## Mean nearest-neighbour distance of GaIn2Sb3 (Pm) as a function of strain along [001] under uniaxial stress

The task is to find the strain along [001] under uniaxial stress at which the mean nearest-neighbour distance of GaIn2Sb3 (Pm) reaches 2.784 Å, within 0.002 Å. PET-OMat-S calculations in UPET provide the answer. The setup permits calculations at -3, -1.5, 0, +1.5 and +3 % and at no other settings.

At -1.5 %, the first run yields 2.761 Å. The current result is too low, and stretching a crystal usually moves its atoms apart. The search therefore tries 0 % next and obtains 2.773 Å. The linear estimate from the last two runs puts the target near +1.4 %. We run the closest setting, +1.5 %, and get 2.784 Å. This lies within the tolerance around the target of 2.784 Å, so the search stops after three runs.